### Among crystals that contain bismuth, a crystal with the wanted mean nearest-neighbour distance

Which of 11 crystals that contain bismuth has a mean nearest-neighbour distance of 2.925 Å, within 0.010 Å? The mean nearest-neighbour distance is calculated with LDA in ABINIT, one candidate at a time. Each candidate's mean atomic mass is known beforehand and is shown in the following table.

| candidate | mean atomic mass (u) |
|---|---|
| BaAgBi (P6_3/mmc) | 151.4 |
| In4BiP3 (P-43m) | 95.1 |
| CaAuBi (half-Heusler) | 148.7 |
| YNiBi (half-Heusler) | 118.9 |
| YPdBi (half-Heusler) | 134.8 |
| YPtBi (half-Heusler) | 164.3 |
| BiPO4 (I4_1/a) | 50.7 |
| YScNi2Bi2 (P-4m2) | 111.5 |
| Sr6BiSbN2 (Fm-3m) | 88.4 |
| NbFeBi (half-Heusler) | 119.2 |
| InNiBi (half-Heusler) | 127.5 |

For crystals that contain bismuth, earlier results indicate that the mean atomic mass and the mean nearest-neighbour distance tend to rise together: a higher mean atomic mass mostly means a larger mean nearest-neighbour distance. The choice of candidates follows this. Starting with In4BiP3, the calculation gives 2.587 Å. This is too low, so a crystal with a higher mean atomic mass is next: InNiBi, whose mean atomic mass is 127.5 u. It gives 2.718 Å. This is below the target, and CaAuBi is chosen next for its higher mean atomic mass of 148.7 u. It yields 2.929 Å. This is the crystal sought, since its result meets the target of 2.925 Å.